**Finding the biaxial strain in the (0001) plane that gives TiPbSeC (R3m) the wanted mean nearest-neighbour distance**

Here's the question: at which biaxial strain in the (0001) plane does the mean nearest-neighbour distance of TiPbSeC (R3m) reach 2.156 Å, to within 0.001 Å? We answer it with rev-vdW-DF2 calculations in VASP. Before guessing, remember that the setting can only be -1.5, -0.75, 0, +0.75 and +1.5 %, because those are the runs we are able to do.

First we try +0.75 %, which gives 2.165 Å. With the value too high, and given that stretching a crystal usually moves its atoms apart, the next setting to try is 0 %. It gives 2.162 Å.

Put a straight line through the last two results and it crosses the target around -1.50 %. The closest setting on offer is -1.5 %, which gives 2.156 Å. So -1.5 % is our answer, with 2.156 Å, found in three runs.